Finding a crystal with a set ionisation energy among films that contain gallium

We are looking among 11 films that contain gallium for one with an ionisation energy of 5.527 eV, to within 0.050 eV. Each candidate is calculated separately with HSE06@PBE in GPAW 26.7.0. Keep in mind that the geometries were taken from a PBE relaxation done beforehand. For each candidate, the band gap is known from earlier calculations and is given in the following table.

```
candidate          crystal structure                    film  band gap (eV)
LiGaAsI(11-20)                   R3m                  12.4 Å          1.730
AlGa2N3(010)                    Imm2                  19.1 Å          3.293
GaAs(110)                zinc blende                  22.4 Å          1.120
AlGaInAs3(11-20)                P3m1                   6.2 Å          1.018
Ga2AsP(100)                   Pmn2_1                   5.9 Å          1.617
Ga4As3P(010)                      Cm                   8.0 Å          1.741
Ga2InN3(010)                      Cm                   5.0 Å          1.527
AlGa2SbAs2(010)                   Cm                   6.3 Å          0.808
Al2Ga4Sb4AsP(010)                  –   9 Å, P at the surface          1.252
Al2GaAs2P(010)                     –  12 Å, P at the surface          1.703
Ga3InN4(010)                      Cm                   6.6 Å          2.153
```

For films that contain gallium, earlier results show an ionisation energy that is mostly higher where the band gap is larger. We let this guide which candidate to try.

1. We begin with Ga2InN3(010) and obtain 5.880 eV.
2. That is too high, so next we take a crystal with a smaller band gap: AlGaInAs3(11-20), whose band gap is 1.018 eV. It gives 5.499 eV.

AlGaInAs3(11-20) meets the target with 5.499 eV, after two runs.